Which of 10 crystals that contain iron has a Young's modulus of 282.9 GPa, within 6.0 GPa? The Young's modulus is calculated with PET-OMat-S in UPET 0.3.1, one candidate at a time.

Previously calculated volume per atom per candidate:

| candidate | structure | volume per atom (Å³) |
|---|---|---|
| NaFeS2O8 | C2/m | 13.1 |
| Fe2CoNi4Pt | Pmmm | 11.7 |
| FeCo2NiB2 | Cm | 8.8 |
| MnFe2Ni5Pt2 | P4mm | 12.3 |
| CrFeOs2Sb6As2 | Cm | 20.4 |
| BaFe2AsP | I4mm | 19.2 |
| Fe6SiGeSn | P-6 | 13.2 |
| FeCoNiPt | P2/m | 12.5 |
| AlFeNiIr | Pmmm | 12.8 |
| Fe2CoPt5 | I4/mmm | 14.3 |

Guide for the search: among crystals that contain iron, the volume per atom and the Young's modulus have mostly moved in opposite directions in earlier results, a larger volume per atom going with a lower Young's modulus.

1. Started with Fe2CoNi4Pt. Its Young's modulus comes out at 243.4 GPa.
2. That is below the target. Moved to a smaller volume per atom with FeCo2NiB2, at 8.8 Å³. Result: 286.7 GPa.

This is the crystal sought (target 282.9 GPa). Search stopped after two runs.